We require the biaxial strain in the (0001) plane that brings the volume per atom of LiNbO3 (R-3c) to 10.39 Å³ (tolerance 0.04 Å³). Runs were made with UPET at the PET-OMAD-S level. Only the settings -3, -1.5, 0, +1.5 and +3 % are available for calculation.

The first run, at −3 %, gives 10.21 Å³.

Because stretching a crystal usually gives it more volume, a value that is too low points towards −1.5 %. That setting is run next and yields 10.39 Å³. That lies within tolerance, and no further runs are needed.